## Finding the share of As replaced by N that gives GaAs (zinc blende) its target volume per atom

We want the share of As replaced by N at which the volume per atom of GaAs (zinc blende) comes to 16.031 Å³, give or take 0.600 Å³. Calculations with PBEsol in VASP should tell us. The settings available for runs are 0, 25, 50, 75 and 100 %, and only those.

Our first run is at 100 %. It comes out at 11.362 Å³.

The starting run used an end-of-range setting, and the result undershot. Only one side is left to try, so 50 % comes next, with a result of 16.404 Å³.

That is inside the tolerance, so the search stops here after two runs.

Interpolated between runs, the setting for exactly 16.031 Å³ comes to about 53.7 %.